Which pressure gives Al2In2BN5 (R3m) a volume per atom of 11.60 Å³? A result within 0.04 Å³ counts as a hit. Runs are made with PET-OMat-S in UPET. Settings in between cannot be run. The allowed settings are 0, 3, 6 and 12 GPa.

The first run is at 0 GPa. It gives 11.78 Å³. The last result was too high. The next step follows from the fact that pressure lowers the volume per atom. We therefore try 6 GPa. The run gives 11.38 Å³. By a straight line through the last two points, the target lies at about 2.7 GPa. We run at 3 GPa, the nearest setting. This gives 11.57 Å³. This value is close enough to the target. No further runs are needed.